### Screening crystals that contain indium by band gap

We have 10 crystals that contain indium and want one whose band gap is 5.3 eV, give or take 0.1 eV. We calculate the band gap for one candidate after another with G0W0@PBE in VASP. We don't relax the structures in these runs. That step uses PBE, a different method, and happens first. For each candidate, the mean atomic mass is already known. Here it is:

| candidate | mean atomic mass (u) |
|---|---|
| Sc2GaInO6 (P-6m2) | 37.0 |
| InAlN2 (P-6m2) | 42.5 |
| InAlN2 (P-4m2) | 42.5 |
| AlInO3 (R3c) | 38.0 |
| AlGaIn2AsP3 (Pmm2) | 61.8 |
| AlGaInAs3 (Imm2) | 72.7 |
| HfInN2F (P-6m2) | 68.1 |
| Sc2AlInO6 (R3) | 32.8 |
| AlIn2BN4 (Cm) | 40.4 |
| CuInS2 (P6_3/mmc) | 60.6 |

Among crystals that contain indium, a higher mean atomic mass mostly goes with a smaller band gap, judging by earlier results. That guides our choice here. We begin with AlIn2BN4 and get 1.2 eV. That lands too low. We choose Sc2AlInO6, which has a lower mean atomic mass of 32.8 u, and get 5.4 eV. That is the one we want, so we stop the search after two runs.